Among 13 crystals of two elements, I looked for one with a maximum zone-centre phonon frequency without LO shift of 259.34 cm⁻¹ within 10.00 cm⁻¹, calculating the maximum zone-centre phonon frequency without LO shift with PET-OMat-S in UPET for one candidate at a time. The candidates and their known mean atomic masses are shown in the table below.

| candidate | structure | mean atomic mass (u) |
|---|---|---|
| Cd7Pd3 | Im-3m | 110.61 |
| MgO | P6_3/mmc | 20.15 |
| CuAg | Pmmn | 85.71 |
| Al5Co | P2/m | 32.31 |
| Mo8N5 | Cmmm | 64.43 |
| YS2 | C2/m | 51.01 |
| TiMo6 | C2/m | 89.08 |
| HgTe | P3_221 | 164.09 |
| Mg5In3 | P3m1 | 58.25 |
| WMo | P4/mmm | 139.90 |
| HfS2 | Fd-3m | 80.87 |
| CoCu2 | C2/m | 62.01 |
| PdTe | NiAs type | 117.01 |

I chose candidates using a trend seen in earlier results for crystals of two elements: those with a higher mean atomic mass mostly have a lower maximum zone-centre phonon frequency without LO shift.

I began with PdTe and found a maximum zone-centre phonon frequency without LO shift of 168.31 cm⁻¹. Since the result is below the target, the next candidate was TiMo6, with a lower mean atomic mass of 89.08 u. This gave 259.14 cm⁻¹. With this result inside the tolerance, I identified this crystal as the one sought.